Target: a surface energy of 0.21 J/m², within 0.01 J/m². Candidates: 10 films with (110) faces that contain selenium. Each is calculated in turn with PET-MAD-S 1.6 in UPET. Input data: the mean nearest-neighbour distance of each candidate, from earlier calculations.

\begin{tabular}{lrrr}
\hline
candidate & crystal structure & film & mean nearest-neighbour distance (Å) \\
\hline
Cd2TeSe(110) & Pmn2\_1 & 8.0 Å & 2.602 \\
ZnSe2(110) & Pa-3 & 9.0 Å & 2.425 \\
Pb5Te4Se(110) & I4/mmm & 12.8 Å & 3.005 \\
CdSe(110) & zinc blende & 10.8 Å & 2.612 \\
Sn4PbSe5(110) & I4/mmm & 12.0 Å & 2.743 \\
GaCuSe2(110) & I-42d & 7.9 Å & 2.362 \\
GaInSe2(110) & P4/mmm & 5.7 Å & 2.680 \\
CuBSe2(110) & I-42d & 3.7 Å & 2.056 \\
SiSe2(110) & I-42d & 8.5 Å & 2.210 \\
HfTiSe4(110) & I4\_1/amd & 6.2 Å & 2.477 \\
\hline
\end{tabular}

Earlier results for films with (110) faces that contain selenium show a trend. Those with a larger mean nearest-neighbour distance mostly have a lower surface energy. This guides the choice of candidates.

First, HfTiSe4(110) is tried. Its surface energy is 0.29 J/m².

The value lies above the target. So the next candidate should have a larger mean nearest-neighbour distance. CdSe(110) is chosen, at 2.612 Å. Its result is 0.37 J/m².

The step to CdSe(110) went the wrong way. The mean nearest-neighbour distance is therefore not the only factor. Since the value is too high, Pb5Te4Se(110) follows. Its mean nearest-neighbour distance of 3.005 Å is larger. The calculation gives 0.17 J/m².

The value lies below the target. So the next candidate should have a smaller mean nearest-neighbour distance. Sn4PbSe5(110) is chosen, at 2.743 Å. Its result is 0.13 J/m².

Against expectation, Sn4PbSe5(110) moved the result away from the target. The mean nearest-neighbour distance does not explain everything. Since the value is too low, GaInSe2(110) follows. Its mean nearest-neighbour distance of 2.680 Å is smaller. The calculation gives 0.21 J/m².

Its value meets the target of 0.21 J/m² within the tolerance. The search stops with this crystal.